**Reaching a target lattice parameter a in Si5Ge6Pb (Cm) by adjusting the share of Ge replaced by C**

The target is a lattice parameter a of 15.90 Å for Si5Ge6Pb (Cm), with a tolerance of 0.09 Å. Runs with LDA in CP2K are made at different values of the share of Ge replaced by C until it is met. Runs can be carried out at 0, 33.3, 50, 83.3 and 100 %, and at no other setting.

The initial run is made at 0 % and gives 17.23 Å. The first run used an extreme setting, and its value was too high. Only settings on one side therefore remain. The next run uses 33.3 %. It gives 16.16 Å. The direction was correct, but the step was too short. The search continues at 83.3 %, which yields 14.52 Å. With the target between the values at 33.3 % and 83.3 %, the search moves to 50 %. This run gives 15.71 Å. The neighbouring settings 33.3 % and 50 % bracket the target of 15.90 Å. Neither result lies within the tolerance. The closer of the two is 50 %, with 15.71 Å. A straight line between the two results reaches the target at about 43 %.

Table 1 gathers the runs described in this section. Each row corresponds to one run, in the order performed.

| share replaced (%) | a (Å) |
|---|---|
| 0 | 17.23 |
| 33.3 | 16.16 |
| 83.3 | 14.52 |
| 50 | 15.71 |